## On the ionisation energy of films that contain oxygen and the search for a target value

The aim is to find, among 10 films that contain oxygen, a crystal whose ionisation energy equals 5.08 eV to within 0.20 eV. Candidates are evaluated successively by r2SCAN+D3(BJ) calculations with VASP 6.6.1. Prior to these calculations, all structures had been relaxed using r2SCAN.

The following table gives the band gap of the candidates, taken from previous calculations.

```
candidate      crystal structure    film  band gap (eV)
SiGeO4(001)              P-42_1m   5.6 Å           3.69
NaHO(010)                 P2_1/m   5.1 Å           3.09
LuInO3(0001)                 R-3   9.8 Å           2.59
GeO2(001)               P4_12_12  10.8 Å           2.75
SiO2(0001)                P3_221  10.9 Å           4.45
Li2SiO3(110)              Cmc2_1   4.7 Å           4.51
CaSO4(001)                  Cmcm   3.5 Å           5.64
Cu2SiO4(101)               I-42m   3.9 Å           0.31
BaO2(110)                 I4/mmm  16.0 Å           2.72
BaSrO2(11-20)              P-6m2   9.1 Å           1.31
```

The choice of the next candidate is informed by earlier results for films that contain oxygen, in which the ionisation energy tends to be higher where the band gap is larger. Calculation of the ionisation energy of BaO2(110), the first candidate, gives 3.34 eV. With the result too low, SiO2(0001) is selected for its larger band gap (4.45 eV). Its calculated value is 8.69 eV. A linear estimate places the target at a band gap of about 3.28 eV. Among the candidates still available, NaHO(010) (3.09 eV) lies nearest and returns 4.44 eV. A linear estimate from the two most recent results suggests a band gap of approximately 3.29 eV. The nearest remaining candidate is SiGeO4(001), with 3.69 eV, which yields 8.39 eV. After four runs, no crystal satisfying the criterion was identified. The closest result is 4.44 eV for NaHO(010). According to the guiding rule and the data collected, the sought crystal should exhibit a band gap between 3.09 eV and 3.69 eV, and none of the candidates not yet examined lies there.